The aim is to identify, among 8 crystals of space group I4/mmm that contain platinum, a crystal whose longitudinal speed of sound is 4.357 km/s within 0.050 km/s. Calculations with PET-OMat-S in UPET are performed on one candidate at a time. The following table lists the candidates together with their mean atomic mass, which is already known.

```
candidate	mean atomic mass (u)
MnFeNi4Pt2	92.0
AlCu3Pt4	124.7
Co2NiPt	92.9
Mn4Pt5	132.8
V8Pt	67.0
Fe12CoNiPt2	73.6
Al2NiPt5	136.0
Co2Ni5Pt	75.8
```

Earlier results for crystals of space group I4/mmm that contain platinum show that those with a higher mean atomic mass mostly have a lower longitudinal speed of sound, and this tendency guides the choice of candidates.

The first candidate is Mn4Pt5, and its longitudinal speed of sound comes out at 3.821 km/s. As the result is too low, Co2NiPt is chosen next, its mean atomic mass of 92.9 u being lower. It produces 4.795 km/s. This result is too high, so a crystal with a higher mean atomic mass is taken next: AlCu3Pt4, whose mean atomic mass is 124.7 u. It gives 4.275 km/s. The search ended without a match. The results obtained and the rule that guided the search indicate that the sought crystal would have a mean atomic mass between 92.9 u and 124.7 u, yet none of the remaining candidates falls within that range. The closest result was that of AlCu3Pt4, at 4.275 km/s.